## NbMoN2 (R-3m): the pressure required for a given volume per atom

For NbMoN2 (R-3m), the pressure was sought at which the volume per atom equals 9.95 Å³, within 0.02 Å³. The answer was obtained from PBEsol calculations in VASP. Only 0, 3, 6, 9 and 12 GPa are available as settings for these runs.

A value of 10.19 Å³ was obtained from the first run, at 0 GPa.

The run so far gave a value that is too high, and pressure lowers the volume per atom. This points towards 3 GPa, which was run next and gave 10.10 Å³.

A straight line through the last two results gives about 8.0 GPa for the target. The nearest available setting is 9 GPa, which gave 9.94 Å³.

This agrees with the target of 9.95 Å³ within the tolerance. In total, three runs were made.